**Determination of the biaxial strain in the (100) plane at which Fe5Ni2Pt3 (P4/mmm) reaches a target mean nearest-neighbour distance**

The question is at which biaxial strain in the (100) plane the mean nearest-neighbour distance of Fe5Ni2Pt3 (P4/mmm) equals 2.5633 Å, to within 0.0040 Å. It is answered by SevenNet-0 calculations carried out in SevenNet. Runs are available only at the following settings: -4.5, -3, -1.5 and 0 %.

Starting at 0 %, the result is 2.5861 Å.
Because stretching a crystal usually moves its atoms apart, and the value obtained so far is too high, the search moves to -3 %. This run gives 2.5365 Å.
From a linear estimate the target lies at about -1.4 %. At -1.5 %, the nearest available setting, the value is 2.5619 Å.
The result agrees with the target of 2.5633 Å within the tolerance. The search is complete after three runs.